We look among 11 crystals of space group R-3m for one with a band gap of 3.56 eV, within 0.20 eV. The candidates are calculated one after the other with HSE06, using the unnamed plane-wave code.

The mean atomic mass is already known for every candidate and is listed in the table below.

| candidate | mean atomic mass (u) |
|---|---|
| Pb2TeSe | 155.24 |
| Te | 127.60 |
| LiAlO2 | 16.48 |
| GaGeTe | 89.98 |
| Ca2AsI | 70.49 |
| Al4C3 | 20.57 |
| SiS2 | 30.74 |
| GaP | 50.35 |
| CdCl2 | 61.10 |
| Mg2NCl | 24.52 |
| GaS | 50.89 |

Earlier results for crystals of space group R-3m show that those with a higher mean atomic mass mostly have a smaller band gap. This guides the choice of the next candidate.

First, Pb2TeSe is calculated, giving 0.97 eV. The result is below the target. We therefore move to a lower mean atomic mass and take GaGeTe (89.98 u), which gives 0.95 eV. Here the rule of thumb fails, as GaGeTe is further from the target. Since mean atomic mass is not all that counts, we proceed with the search. As the result lies below the target, the next choice is SiS2, with a lower mean atomic mass of 30.74 u. It gives 2.23 eV. Since the value falls short of the target, the next candidate should have a lower mean atomic mass. This is LiAlO2, at 16.48 u, which yields 8.51 eV. Assuming a straight line through the last two results gives an estimated mean atomic mass of 27.72 u. Of the candidates still open, Mg2NCl, with 24.52 u, is closest. It gives 3.66 eV. This crystal is therefore the one we were looking for, and no further candidates need checking.